## Ag4SbAs (P4mm): finding the strain along [100] under uniaxial stress that gives the wanted volume per atom

This page records a search for the strain along [100] under uniaxial stress that brings the volume per atom of Ag4SbAs (P4mm) to 20.57 Å³ (tolerance 0.01 Å³), using PBE in VASP. The only settings available for runs are -3, -1.5, 0, +1.5 and +3 %.

First run: 0 %, result 20.42 Å³. The result so far is too low. Since stretching a crystal usually gives it more volume, I moved to +3 %, which gives 20.57 Å³. The target of 20.57 Å³ is met within the tolerance, and the search stops.